I looked for one of 10 crystals that contain calcium with an effective electron mass of 0.70 mₑ within 0.02 mₑ, calculating the candidates one by one with PBEsol in Quantum ESPRESSO 7.5. For each candidate, the minimum direct gap is known from earlier work, and I've listed it below.

```
candidate   structure  minimum direct gap (eV)
BaCa2Ti3O9       Cmmm                    2.056
SrCa2As2        P-3m1                    1.735
SrCaI2F2         R-3m                    3.582
CaMgSO            R3m                    2.122
SrCa2Sb2        P-3m1                    1.769
CaCdAsI          Pmm2                    1.386
CaLiP           P-62m                    1.280
CaBr2          rutile                    4.352
CaSc2ZrO6         R32                    3.158
CaZr2PbO6        Amm2                    3.328
```

Earlier results for crystals that contain calcium show that those with a larger minimum direct gap mostly have a larger effective electron mass, and I used that to guide the choice.

1. For SrCa2As2, the first candidate, the effective electron mass came out as 0.66 mₑ.
2. The value falls short, which calls for a larger minimum direct gap. BaCa2Ti3O9, with 2.056 eV, gave 0.55 mₑ.
3. With BaCa2Ti3O9 the search went backwards, despite the rule of thumb, so the minimum direct gap evidently isn't everything. With the result too low, I turned to CaSc2ZrO6, which has a larger minimum direct gap (3.158 eV), and obtained 0.71 mₑ.

This crystal fits the target, so no further candidates needed checking.